We ask at which strain along [001] under uniaxial stress the density of ZrZn2 (cubic Laves) reaches 7.571 g/cm³, within 0.006 g/cm³. PET-MAD-S 1.6 calculations in UPET 0.3.1 answer this. Calculations are available only at -3, -2, -1 and 0 %.

A first run at 0 % yields 7.489 g/cm³. The current result is too low. It is known that stretching a crystal usually lowers its density. The search therefore moves to -1 %, which gives 7.531 g/cm³. The last two runs suggest, by a straight line, about -2.0 %. The closest setting we can use is -2 %. It yields 7.572 g/cm³. This value is close enough to 7.571 g/cm³. The search is complete after three runs.